For CdGeAsN (P3m1), the pressure is sought at which the lattice parameter c equals 6.398 Å within a tolerance of 0.004 Å. The calculations use PBE in VASP. At settings other than 0, 1, 2 and 3 GPa, no runs could be done.

The search begins at 2 GPa, where the result is 6.372 Å. It is known that pressure usually shortens the lattice parameters. With the current value too low, the search therefore moves to 1 GPa, where the result is 6.399 Å. With this value the tolerance is met, and the search is complete. Interpolation between the runs places a value of exactly 6.398 Å at about 1.04 GPa.